The task is to find the pressure that gives SiGe2Sn (Pmm2) a maximum zone-centre phonon frequency without LO shift of 370.80 cm⁻¹ within 1.00 cm⁻¹. Each run is a PBE calculation in VASP 6.6.1. Calculations can only be done at 0, 2, 3 and 4 GPa.

The first run, at 0 GPa, gives 338.11 cm⁻¹. The opening run was at the limit of the settings and gave too low a value. All other settings are therefore on the same side, and 2 GPa came next. It returned 358.53 cm⁻¹.

From the last two runs, a linear estimate lands at about 3.2 GPa. At 3 GPa, the closest setting available, the result is 367.36 cm⁻¹. That moved toward the target without reaching it, so the next run is at 4 GPa. It gives 370.40 cm⁻¹. This is close enough to 370.80 cm⁻¹, and the search ends after four runs.